This section describes a search among 13 crystals that contain lanthanum for an elastic constant C11 of 156.54 GPa, allowing 7.00 GPa. Candidates are calculated one at a time with PBEsol in the unnamed code. Earlier calculations provide the volume per atom of every candidate. These values are collected in the following table.

| candidate | structure | volume per atom (Å³) |
|---|---|---|
| LaAgO2 | R-3m | 18.9 |
| Sr2LaRuO6 | R-3 | 14.5 |
| LaSc2S4Br | P4/mmm | 28.6 |
| LaAl2N3 | P-3m1 | 11.1 |
| La4Y2O9 | R3 | 15.1 |
| NaLaZr2O6 | P4/mmm | 13.7 |
| LaAg3B2 | P6/mmm | 15.5 |
| LaN | wurtzite | 21.3 |
| La2HSeSF | P-6m2 | 18.9 |
| Ca3La3Pb2 | R-3m | 31.4 |
| La2Sb | I4/mmm | 31.3 |
| LaIn | CsCl type | 29.6 |
| La3SnO | Pm-3m | 24.9 |

The search is guided by a trend seen in earlier results for crystals that contain lanthanum, namely that those with a larger volume per atom mostly have a lower elastic constant C11.

The search opens with Sr2LaRuO6, which gives 217.00 GPa.

The result lies above the target, and we therefore turn to a crystal with a larger volume per atom: LaN, whose volume per atom is 21.3 Å³. It gives 132.25 GPa.

This is too low, so the next candidate should have a smaller volume per atom. We take LaAgO2, with a volume per atom of 18.9 Å³, and obtain 153.42 GPa.

This is close enough to the target of 156.54 GPa, so this is the crystal we set out to find.